At which biaxial strain in its plane does Ge2TeSe (single layer) have a minimum direct gap of 0.90 eV? We accept a deviation of 0.02 eV. The calculations use rev-vdW-DF2 in Quantum ESPRESSO 7.5. Pick the setting from this list: 0, +1.5, +3 and +6 %. Other values cannot be run.

The search starts at +6 %, with a result of 1.05 eV. The result of the first run, at an end setting, is too high. This leaves settings on one side only. So +3 % is the next choice. It gives 0.91 eV. That meets the target of 0.90 eV. No more runs are needed.